**A wanted transverse speed of sound among crystals of three elements**

One candidate at a time, PET-OMat-S calculations in UPET 0.3.1 give the transverse speed of sound of 16 crystals of three elements until one reaches 3.3 km/s, within 0.1 km/s. Candidates and their mean nearest-neighbour distance, from earlier calculations:

| candidate | structure | mean nearest-neighbour distance (Å) |
|---|---|---|
| YScN2 | Cm | 2.3093 |
| Ag2GeTe3 | Cmc2_1 | 2.6895 |
| YAl4N5 | R-3m | 2.1019 |
| NiPd2Pt | Pmm2 | 2.6757 |
| Co3NiH4 | Pm-3m | 1.8530 |
| CoIrW | Imma | 2.5398 |
| Al3CuIr | P3m1 | 2.4897 |
| HfTi2N3 | P-3m1 | 2.1677 |
| Co6PdRu | Pmm2 | 2.4807 |
| BaCu2S2 | I4/mmm | 2.5792 |
| PdBiSb | P-1 | 2.8090 |
| GaInN2 | P3m1 | 2.0285 |
| InCuSe2 | I-42d | 2.4960 |
| Zr2TaGe6 | C222 | 2.7228 |
| K4BeSb2 | R-3m | 3.0360 |
| AlGaS3 | R3c | 2.4043 |

The choice rests on earlier results for crystals of three elements. There, the transverse speed of sound is mostly lower where the mean nearest-neighbour distance is larger.

Co6PdRu comes first, with a transverse speed of sound of 3.1 km/s.

Too low. A crystal with a smaller mean nearest-neighbour distance comes next: AlGaS3, at 2.4043 Å. It gives 3.3 km/s.

Done in two runs: this crystal is the one that was looked for.